We looked for the strain along [1-100] under uniaxial stress that brings the minimum direct gap of AlIn5AsP5 (P3m1) to 0.33 eV, with a tolerance of 0.01 eV, using PBEsol in VASP 6.6.1. Our choice was restricted to the settings we could actually run, which were 0, +0.8, +1.6 and +2.4 %.

The run at 0 % comes out at 0.46 eV. The value from the first run, at the extreme setting, was too high. With only one direction left to go, we moved on to +0.8 %. This run gave 0.42 eV. Drawing a straight line through the last two results puts the target near +2.60 %, so we ran the closest available setting, +2.4 %, and got 0.32 eV. This is close enough to 0.33 eV, and we are done after three runs.